Aim: find the share of Co replaced by Pd at which the lattice parameter a of Co (hcp) reaches 2.528 Å, within 0.030 Å. Calculations with PBEsol in VASP 6.6.1 answer this. Calculations can be done at 0, 37.5, 50, 75 and 100 % and at no other setting.

Run 1 is at 75 %. It gives 2.691 Å. This is too high. The direction is not yet known, so a second run is made at 37.5 %. It gives 2.600 Å. A straight line through the last two runs reaches the target at about 8 %. The nearest available setting is 0 %. It gives 2.452 Å. The search ends without a match. The target 2.528 Å lies between the results for 0 % and 37.5 %. These are neighbouring settings. Both results miss the tolerance. Setting 37.5 % comes closest, at 2.600 Å. Linear interpolation gives about 19 %.

The table lists all runs in the order in which they were made.

| share replaced (%) | a (Å) |
|---|---|
| 75 | 2.691 |
| 37.5 | 2.600 |
| 0 | 2.452 |